**Finding a target electron affinity among films that contain arsenic**

The target is an electron affinity of 2.9 eV, with a tolerance of 0.1 eV. The candidates are 9 films that contain arsenic. The electron affinity comes from revPBE calculations in SIESTA 5.4.2, one crystal at a time. All calculations start from structures that had been relaxed with PBEsol. For each candidate, the band gap is known from earlier calculations. The values follow.

```
candidate           crystal structure    film  band gap (eV)
AlAs(10-10)                  wurtzite   6.9 Å          1.649
MgSnAs2(11-20)                    R3m   8.6 Å          0.693
Al2GaIn3As3P3(010)                 Cm   6.1 Å          0.517
Ga3SbAs2(010)                    Imm2  18.5 Å          0.692
Tl3AsSe3(11-20)                   R3m  14.6 Å          0.972
InAs(110)                 zinc blende  12.9 Å          0.792
AlGaInAs3(010)                     Cm   4.1 Å          1.791
In2AsN(11-20)                    P3m1   3.9 Å          1.617
NaLiAsPN4(100)                    I-4   9.9 Å          1.290
```

The choice is guided by earlier results for films that contain arsenic. In these, a larger band gap mostly comes with a smaller electron affinity.

First candidate: Tl3AsSe3(11-20), with an electron affinity of 3.4 eV.

Above the target. The search turns to NaLiAsPN4(100), whose band gap is 1.290 eV, a larger value. Its result is 2.9 eV.

This crystal is the one sought. The search ends.